## Ga2InAsP2 (P3m1): dependence of the mean nearest-neighbour distance on pressure

Target: a mean nearest-neighbour distance of 2.421 Å (tolerance 0.003 Å) for Ga2InAsP2 (P3m1), adjusted through the pressure. Method: PBEsol, Quantum ESPRESSO. The computed settings are restricted to 0, 2, 4 and 6 GPa.

The first run, at 2 GPa, gives 2.399 Å.

Because pressure usually brings the atoms closer together and the present value is too low, setting 0 GPa was taken next. It gave 2.420 Å.

This value lies within the tolerance of the target, and the search stops here.